The question is which of 14 crystals that contain nickel has a maximum atomic spin moment of 0.772 μB, within 0.080 μB. I calculate the maximum atomic spin moment with vdW-DF-cx in SIESTA 5.4.2, one candidate at a time. All structures used here had already been relaxed with PBEsol.

The candidates and their densities of states near the Fermi level, taken from earlier calculations, are listed below.

```json
[
  {"candidate": "Fe2Co3Ni3", "structure": "P4mm", "DOS within 0.2 eV of the Fermi level (states/eV per atom)": 0.811},
  {"candidate": "NiCu", "structure": "C2/m", "DOS within 0.2 eV of the Fermi level (states/eV per atom)": 1.157},
  {"candidate": "CoNiPt2", "structure": "Cmmm", "DOS within 0.2 eV of the Fermi level (states/eV per atom)": 1.294},
  {"candidate": "CoNiCuRu", "structure": "F-43m", "DOS within 0.2 eV of the Fermi level (states/eV per atom)": 1.550},
  {"candidate": "CoNiPt", "structure": "Imm2", "DOS within 0.2 eV of the Fermi level (states/eV per atom)": 0.954},
  {"candidate": "Co4Ni", "structure": "Immm", "DOS within 0.2 eV of the Fermi level (states/eV per atom)": 1.102},
  {"candidate": "NiPt", "structure": "WC type", "DOS within 0.2 eV of the Fermi level (states/eV per atom)": 1.732},
  {"candidate": "Fe5CoNi2", "structure": "Cmm2", "DOS within 0.2 eV of the Fermi level (states/eV per atom)": 1.045},
  {"candidate": "NiPd3", "structure": "C2/c", "DOS within 0.2 eV of the Fermi level (states/eV per atom)": 1.699},
  {"candidate": "Fe2NiRu", "structure": "R-3m", "DOS within 0.2 eV of the Fermi level (states/eV per atom)": 1.196},
  {"candidate": "Co2NiCu", "structure": "Imm2", "DOS within 0.2 eV of the Fermi level (states/eV per atom)": 1.105},
  {"candidate": "Fe2NiCu", "structure": "R-3m", "DOS within 0.2 eV of the Fermi level (states/eV per atom)": 0.857},
  {"candidate": "FeNiPdPt", "structure": "R3m", "DOS within 0.2 eV of the Fermi level (states/eV per atom)": 0.986},
  {"candidate": "FeNiPdPt", "structure": "P4/mmm", "DOS within 0.2 eV of the Fermi level (states/eV per atom)": 0.900}
]
```

Earlier results for crystals that contain nickel show that those with a higher density of states near the Fermi level mostly have a smaller maximum atomic spin moment. This relation guides the choice among the candidates.

Starting with CoNiPt2, I obtain a maximum atomic spin moment of 1.785 μB. Since the result is above the target, I picked a crystal with a higher density of states near the Fermi level: NiPd3, at 1.699 states/eV per atom. It gives 0.890 μB. That is too high, so the next candidate should have a higher density of states near the Fermi level. I chose NiPt, whose density of states near the Fermi level is 1.732 states/eV per atom. It gives 0.786 μB. That matches the target of 0.772 μB, and the search ends after three runs.